This search uses r2SCAN+rVV10 in VASP to calculate the change in volume per atom of 12 point defects in crystals that contain sulfur, one at a time, until one comes to 2.83 % within 0.20 %. Here is the distance to the site's neighbours for each candidate, taken from earlier calculations.

| candidate | crystal structure | defect | mean distance to neighbours (Å) |
|---|---|---|---|
| TaWS4 | P-3m1 | Nb-doped, cell of 36 atoms | 2.457 |
| MnPS3 | C2/m | Co-doped, cell of 30 atoms | 2.514 |
| SnSeS | P3m1 | Mo-doped, cell of 24 atoms | 2.455 |
| Hf2TiS6 | C2/m | Bi-doped, cell of 36 atoms | 2.737 |
| ZnPbS2 | R3m | As-doped, cell of 28 atoms | 2.452 |
| Nb2WMoS8 | Pmm2 | In-doped, cell of 24 atoms | 2.572 |
| ZrPtTeS3 | P3m1 | 16.7% As | 2.474 |
| GeSb2S4 | R3m | Se-doped, cell of 28 atoms | 2.776 |
| NbW2SnS8 | P-6m2 | P-doped, cell of 36 atoms | 2.449 |
| VPtS4 | P-3m1 | Sb-doped, cell of 24 atoms | 2.498 |
| W4Te3Se2S3 | Pm | 25% Sb | 2.833 |
| MoTeS | P-6m2 | Se-doped, cell of 24 atoms | 2.566 |

In earlier results for point defects in crystals that contain sulfur, a larger change in volume per atom mostly came with a larger distance to the site's neighbours, so the distance to the site's neighbours serves as a guide.

1. Candidate one is ZrPtTeS3 with 16.7% As, and it gives 0.45 %.
2. Since the value falls short, we turn to Bi-doped Hf2TiS6, with a larger distance to the site's neighbours of 2.737 Å. The result is 1.89 %.
3. Below target. Next is W4Te3Se2S3 with 25% Sb, chosen for its larger distance to the site's neighbours (2.833 Å), and it gives 2.70 %.

That matches 2.83 % closely enough, so this crystal is the one.